Which of these 8 crystals of space group I-42m that contain oxygen has a volume per atom of 14.52 Å³, within 0.20 Å³? We find out by running SevenNet-l3i5 in SevenNet 0.13.0 on one candidate at a time. We start with what we have, the mean atomic mass of every candidate:

| candidate | mean atomic mass (u) |
|---|---|
| TiAl2PbO6 | 40.50 |
| KAg2AsO4 | 49.22 |
| BaHfAl2O6 | 46.58 |
| LiLaSn2O6 | 47.93 |
| NaScZr2O6 | 34.64 |
| SrZr2PbO6 | 57.33 |
| SrCaTi2O6 | 31.94 |
| ZrPbBi2O6 | 81.24 |

Earlier results for crystals of space group I-42m that contain oxygen show that those with a higher mean atomic mass mostly have a larger volume per atom. We use that to pick which candidate to try. We begin with ZrPbBi2O6 and get 16.27 Å³. Too high. We move to a lower mean atomic mass and take SrZr2PbO6, whose mean atomic mass is 57.33 u. It gives 14.51 Å³. This crystal meets 14.52 Å³, and we need to look no further.